### Screening crystals of two elements for a given mean nearest-neighbour distance

Candidates: 11 crystals of two elements. Wanted: a mean nearest-neighbour distance of 2.39 Å, allowing 0.03 Å. Each is calculated in turn with optB88-vdW in CP2K.

Before starting, the mean atomic mass of each crystal is available, as follows.

```
candidate    structure  mean atomic mass (u)
ZnPt3       Cu3Au type                   163
MgO             P4/mmm                    20
GaSe              C2/m                    74
AlP        zinc blende                    29
CaP3              C2/m                    33
TeSe3             R-3c                    91
ZrZn         CsCl type                    78
PdS2              Pbca                    57
AlSe              C2/m                    53
TiZn         CsCl type                    57
SrS          rock salt                    60
```

For crystals of two elements, a higher mean atomic mass has mostly gone with a larger mean nearest-neighbour distance in earlier results. This guides the choice here.

1. Run 1: TeSe3, with a mean nearest-neighbour distance of 2.88 Å.
2. Going to a lower mean atomic mass because the value is too high: CaP3, mean atomic mass 33 u, result 2.39 Å.

This crystal meets the target of 2.39 Å. Search ended after two runs.